Finding the biaxial strain in the (11-20) plane that gives InTlP2 (R3m) a chosen volume per atom

For InTlP2 (R3m), the volume per atom depends on the biaxial strain in the (11-20) plane. The search seeks a volume per atom of 27.0 Å³, within 0.1 Å³. The calculations use MACE 0.3.16 with MACE-MPA-0+D3(BJ). Calculations are available only at -2, -1, 0, +1 and +2 %.

The search starts at +1 %. This gives 26.7 Å³. So far the value was too low. The search moved to +2 % because stretching a crystal usually gives it more volume. This run gave 27.0 Å³. The result lies within the tolerance. No further runs were needed.